Searching among crystals that contain tellurium for a crystal with a prescribed density

Which of 11 crystals that contain tellurium has a density of 6.102 g/cm³, to within 0.100 g/cm³? To answer this, the density is calculated candidate by candidate with PBE, using VASP.

For every candidate the mean atomic mass is known in advance, and it is given in the table below.

| candidate | mean atomic mass (u) |
|---|---|
| CdSnTe2 (Cmmm) | 121.58 |
| GeTe (WC type) | 100.11 |
| Mg3TeSeS (P3m1) | 51.92 |
| Mg3CdNi2Te6 (Pm) | 89.03 |
| CdSnTeSe (Ima2) | 109.42 |
| Tl6TeO6 (R-3) | 111.53 |
| Ag2As2Te3S3 (Cm) | 84.46 |
| Mg2TeS (P-6m2) | 52.07 |
| ZnCd3Te4 (P3m1) | 114.13 |
| Mg4TeSe2S (P3m1) | 51.85 |
| BiSbTe2Se (Pm) | 132.98 |

In earlier results for crystals that contain tellurium, those with a higher mean atomic mass have mostly shown a higher density too, and the selection of candidates relies on this. The first candidate is Mg4TeSe2S, for which the density comes out as 3.120 g/cm³. Because the last result is too low, we move to CdSnTeSe, whose mean atomic mass of 109.42 u is higher. The calculation yields 6.163 g/cm³. This crystal thus meets the target within the tolerance, which concludes the search after two runs.